We seek, among 9 crystals of space group Pbcn, a crystal with a volume per atom of 10.0 Å³ to within 0.1 Å³. Each candidate is calculated in turn with SevenNet-l3i5, using SevenNet. The candidates are listed below together with their mean atomic mass, which is known already.

| candidate | mean atomic mass (u) |
|---|---|
| Ga2O3 | 37 |
| Ta2C | 125 |
| GeO2 | 35 |
| HfO2 | 70 |
| SnO2 | 50 |
| MgH2 | 9 |
| TiO2 | 27 |
| Mo2C | 68 |
| In2O3 | 56 |

In earlier results for crystals of space group Pbcn, the mean atomic mass and the volume per atom have mostly risen together, so that a higher mean atomic mass points to a larger volume per atom. This serves as a guide for the search. Taking In2O3 as the first candidate, we obtain a volume per atom of 12.9 Å³. This is too high, so a crystal with a lower mean atomic mass comes next: MgH2, whose mean atomic mass is 9 u. It gives 10.0 Å³. The value lies within the tolerance, so this is the crystal the search was meant to find.